The goal is to find the strain along [11-20] under uniaxial stress that brings the transverse strain of TaNbN2 (P3m1) to 0.5 %, with a tolerance of 0.1 %. Each run is a PET-MAD-S 1.6 calculation in UPET 0.3.1. The settings you can choose from are -2, -1, +1 and +2 %, and nothing in between can be run.

Our first run is at −1 %. The result is 0.2 %.
At this point the result is too low, and a crystal that is stretched in one direction usually shrinks across it. The search therefore continues with −2 %, which yields 0.5 %.
This is within the tolerance, so the search ends here.